Tuning the minimum direct gap of WMoSe4 (P-6m2) by changing the biaxial strain in the (0001) plane

In this example, the question is at which biaxial strain in the (0001) plane the minimum direct gap of WMoSe4 (P-6m2) reaches 1.18 eV, within 0.01 eV. To answer it, we run calculations with LDA in Elk. Before these calculations, the crystal structures had been relaxed with rev-vdW-DF2. Before you choose, check which settings are available. The calculations exist only for -0.8, 0, +0.8 and +1.6 %.

At 0 %, the first run comes out at 1.29 eV. This value is above the target, and one point alone does not show the direction to move. A second run at +0.8 % gives 1.21 eV. The last step went the right way but not far enough, so we go further, to +1.6 %. This gives 1.14 eV. The search ends without a match. The target of 1.18 eV lies between the results for +0.8 % and +1.6 %, which are neighbouring settings, but neither result is within the tolerance. The closer one is +0.8 %, with 1.21 eV. A straight line between the two results reaches the target at about +1.14 %.

Below, each run from the steps above appears once, in the same order as in the text.

| strain (%) | minimum direct gap (eV) |
|---|---|
| 0 | 1.29 |
| 0.8 | 1.21 |
| 1.6 | 1.14 |